Chlorine-doped crystals screened for a target substitution energy

The task is to find a crystal among 10 chlorine-doped crystals whose substitution energy is 0.66 eV. A deviation of 0.06 eV is allowed. We calculate one candidate after another with MACE-MPA-0+D3(BJ) in MACE 0.3.16.

Earlier calculations give the distance to the site's neighbours of every candidate. These values are listed below.

```json
[
  {"candidate": "Sn4Se3S5", "crystal structure": "Cm", "defect": "Cl-doped, cell of 24 atoms", "mean distance to neighbours (Å)": 2.764},
  {"candidate": "Mo2Se3S", "crystal structure": "P3m1", "defect": "Cl-doped, cell of 24 atoms", "mean distance to neighbours (Å)": 2.530},
  {"candidate": "Sb2TeSe2", "crystal structure": "R3m", "defect": "Cl-doped, +2% biaxial strain in the (0001) plane, cell of 35 atoms", "mean distance to neighbours (Å)": 2.931},
  {"candidate": "W2Te2SeS", "crystal structure": "P3m1", "defect": "Cl-doped, cell of 24 atoms", "mean distance to neighbours (Å)": 2.626},
  {"candidate": "CuBS2", "crystal structure": "I-42d", "defect": "Cl-doped, cell of 32 atoms", "mean distance to neighbours (Å)": 2.149},
  {"candidate": "SrBi2O6", "crystal structure": "P-31m", "defect": "Cl-doped, cell of 27 atoms", "mean distance to neighbours (Å)": 2.701},
  {"candidate": "W2SeS3", "crystal structure": "P3m1", "defect": "Cl-doped, cell of 24 atoms", "mean distance to neighbours (Å)": 2.490},
  {"candidate": "HfSnSe4", "crystal structure": "P-3m1", "defect": "Cl-doped, cell of 24 atoms", "mean distance to neighbours (Å)": 2.677},
  {"candidate": "HfSnO4", "crystal structure": "P-3m1", "defect": "Cl-doped, cell of 24 atoms", "mean distance to neighbours (Å)": 2.620},
  {"candidate": "Mo4TeSe5S2", "crystal structure": "P3m1", "defect": "Cl-doped, cell of 36 atoms", "mean distance to neighbours (Å)": 2.537}
]
```

Earlier results for chlorine-doped crystals show a trend. Those with a larger distance to the site's neighbours mostly have a lower substitution energy. We use this to choose the next candidate. The first candidate is Cl-doped Mo4TeSe5S2. Its substitution energy comes out as 0.39 eV. This is too low. So we pick a crystal with a smaller distance to the site's neighbours: Cl-doped W2SeS3, with 2.490 Å. It gives 0.16 eV. The result for Cl-doped W2SeS3 moved away from the target. This goes against the rule of thumb. So the distance to the site's neighbours is not all that counts. We continue the search. We are below the target. Next is Cl-doped CuBS2, with a smaller distance to the site's neighbours of 2.149 Å. Its result is 0.66 eV. This crystal meets the tolerance. The search ends after three runs.